To find a density of 3.08 g/cm³ within 0.03 g/cm³ among 8 crystals of space group Amm2 that contain phosphorus, we calculated the candidates one at a time with PBE+D3(BJ) in the unnamed code.

The mean atomic mass is already known for every candidate and is listed below.

| candidate | mean atomic mass (u) |
|---|---|
| AlBP2 | 24.9 |
| AlB5P6 | 22.2 |
| InB5P3N3 | 25.3 |
| B5SbP6 | 30.1 |
| InB5P6 | 29.6 |
| ScB5P6 | 23.7 |
| AlB5P3N3 | 18.0 |
| GaB5P3N3 | 21.6 |

Among crystals of space group Amm2 that contain phosphorus, a higher mean atomic mass has mostly gone with a higher density in earlier results, and the search uses that as a guide.

The first candidate is AlB5P6, with a density of 2.26 g/cm³. Too low. We move to a higher mean atomic mass and try B5SbP6 (30.1 u), which gives 3.08 g/cm³. This crystal is the one we were after, and the search ends.